TiSeS (single layer): matching a target mean nearest-neighbour distance by adjusting the strain along the line at right angles to a shortest lattice vector under uniaxial stress

The question here is at which strain along the line at right angles to a shortest lattice vector under uniaxial stress the mean nearest-neighbour distance of TiSeS (single layer) reaches 2.4628 Å, within 0.0004 Å. We answer it with r2SCAN calculations in VASP. Runs can be done at -1.2, 0, +1.2 and +2.4 %, but not at any setting in between or beyond.

A first calculation at 0 % yields 2.4585 Å.

So far the value is too low. Since stretching a crystal usually moves its atoms apart, the next setting to try is +1.2 %, which gives 2.4626 Å. This lies within the tolerance, and we stop here after two runs.